# Which of the crystals with the cubic perovskite structure meets a set formation energy

Among 10 crystals with the cubic perovskite structure, we look for a formation energy of −0.73 eV/atom within 0.09 eV/atom. Candidates are run one after another with rSCAN in VASP.

Earlier calculations give the volume per atom of each candidate, listed below.

| candidate | volume per atom (Å³) |
|---|---|
| RbCdBr3 | 33.434 |
| TlPbI3 | 49.083 |
| KBiO3 | 14.888 |
| CsSnBr3 | 39.839 |
| HfPbO3 | 13.934 |
| BaTiO3 | 12.828 |
| KNbO3 | 13.046 |
| YAlO3 | 9.921 |
| KTaO3 | 12.719 |
| LaAlO3 | 10.781 |

Among crystals with the cubic perovskite structure, a larger volume per atom has mostly gone with a higher formation energy in earlier results, and the search uses this as a guide. We start with KTaO3, which gives −2.96 eV/atom. Below target, so we choose a larger volume per atom. CsSnBr3 (39.839 Å³) gives −1.43 eV/atom. The value lies below the target. Next is TlPbI3, whose volume per atom of 49.083 Å³ is larger, and it gives −0.76 eV/atom. Here the search ends, since this is the crystal that was looked for.